The question is at which share of In replaced by Al the mean nearest-neighbour distance of In2SbP (P-4m2) reaches 2.4798 Å, within 0.0030 Å. We answer it with PBEsol calculations in VASP. Keep in mind that the calculations are available at 0, 25, 50, 75 and 100 % and at no other settings.

The first run, at 100 %, gives 2.4728 Å. Starting from an extreme setting, the first result was too low. Settings on that side are exhausted by definition, so we move inward to 50 %. The result there is 2.5219 Å.

Since the results at 50 % and 100 % bracket the target, we try 75 %, which lies between them. The result is 2.4894 Å. Neither 75 % nor 100 % gives a result within the tolerance, although the target of 2.4798 Å falls between them and no setting lies in between. The nearer one is 100 %, with 2.4728 Å. Linear interpolation suggests the target would be reached at about 89 %.